Which of the crystals that contain scandium has the wanted transverse speed of sound

Of 12 crystals that contain scandium, I want the one whose transverse speed of sound is 4.20 km/s, within 0.07 km/s. Calculations with PET-OMAD-S+D3(BJ) in UPET 0.3.1 are done for one candidate at a time. Below, the candidates are listed with their volume per atom, taken from earlier calculations.

<table>
<tr><th>candidate</th><th>structure</th><th>volume per atom (Å³)</th></tr>
<tr><td>ScSbTe2Se</td><td>P2_1/m</td><td>26.990</td></tr>
<tr><td>YSc2AlN4</td><td>Cm</td><td>11.037</td></tr>
<tr><td>YScInN3</td><td>Imm2</td><td>12.386</td></tr>
<tr><td>YSc2InN4</td><td>C2/m</td><td>11.975</td></tr>
<tr><td>Y2ScGaN4</td><td>R-3m</td><td>11.949</td></tr>
<tr><td>YScAl2N4</td><td>R-3m</td><td>10.225</td></tr>
<tr><td>Sc3AlN4</td><td>Pm-3m</td><td>10.306</td></tr>
<tr><td>ScAl2InN4</td><td>P-42m</td><td>12.273</td></tr>
<tr><td>ScInN2</td><td>I4_1/amd</td><td>11.606</td></tr>
<tr><td>Sc3Al3In2N8</td><td>Cm</td><td>10.438</td></tr>
<tr><td>YSc2AlN4</td><td>Cmmm</td><td>10.951</td></tr>
<tr><td>Sc2Al3InN6</td><td>Amm2</td><td>9.890</td></tr>
</table>

Among crystals that contain scandium, the volume per atom and the transverse speed of sound have mostly moved in opposite directions in earlier results: where the volume per atom is larger, the transverse speed of sound is usually lower. The search uses this as a guide. Starting with YSc2AlN4 (Cm), the transverse speed of sound is 5.22 km/s. The result is above the target. I turn to a crystal with a larger volume per atom, YScInN3 (12.386 Å³), which gives 4.09 km/s. The last two results, on a straight line, call for a volume per atom near 12.255 Å³. ScAl2InN4 comes closest with 12.273 Å³ and gives 3.94 km/s. The result for ScAl2InN4 moved away from the target, against the rule of thumb, so volume per atom is not all that matters. The search continues. Since the value is too low, a smaller volume per atom is needed. ScInN2 has 11.606 Å³ and gives 4.18 km/s. The search is complete after four runs, since this crystal is the one that was looked for.